**Target maximum gap near the Fermi level search across mercury-doped crystals**

This search covers 9 mercury-doped crystals. The aim is a maximum gap near the Fermi level of 1.0 eV, within 0.1 eV, calculated with r2SCAN in the unnamed code, one crystal after another.

Earlier calculations give the distance to the site's neighbours for each candidate, listed in the table below.

| candidate | crystal structure | defect | mean distance to neighbours (Å) |
|---|---|---|---|
| GaAlP2 | P3m1 | Hg-doped, cell of 36 atoms | 2.5173 |
| GaInCuAgSe4 | I-4 | Hg-doped, cell of 32 atoms | 2.6650 |
| Ga4CdO7 | C2/c | Hg-doped, cell of 24 atoms | 2.1893 |
| Zn2Cd2SeS3 | R3m | Hg-doped, cell of 48 atoms | 2.5418 |
| K2Ag2SiGeO6 | C2 | Hg-doped, cell of 36 atoms | 2.3213 |
| Al3InO6 | R3 | Hg-doped, cell of 40 atoms | 2.2394 |
| ScTlS2 | P6_3/mmc | Hg-doped, +1% biaxial strain in the (0001) plane, cell of 32 atoms | 2.7024 |
| TiZnO3 | R-3 | Hg-doped, cell of 40 atoms | 2.3190 |
| AlIn3P4 | P-43m | Hg-doped, cell of 32 atoms | 2.5494 |

The choice follows a trend from earlier results: in mercury-doped crystals, the distance to the site's neighbours and maximum gap near the Fermi level mostly move in opposite directions, so a larger distance to the site's neighbours points to a smaller maximum gap near the Fermi level.

The calculation for Hg-doped GaInCuAgSe4, our first pick, gives 0.4 eV.

Below target, so a smaller distance to the site's neighbours is next: Hg-doped Zn2Cd2SeS3 (2.5418 Å) gives 0.9 eV.

That matches 1.0 eV, and the search ends with this crystal after two runs.